## Finding the pressure at which ZnCu2PbSe4 (I-4) reaches a given density of states near the Fermi level

For ZnCu2PbSe4 (I-4), the pressure was sought at which the density of states near the Fermi level equalled 0.23 states/eV per atom to within 0.01 states/eV per atom. The runs used r2SCAN in the unnamed plane-wave code. Calculations could be carried out only at 0, 2, 4 and 6 GPa.

The first run, at 6 GPa, gave 0.19 states/eV per atom.

A value that was too low came from the first run, which had used the setting at the end of the range. The search therefore continued with 2 GPa on the only side left, and this run gave 0.23 states/eV per atom. The result lay close enough to the target of 0.23 states/eV per atom, so the search stopped here.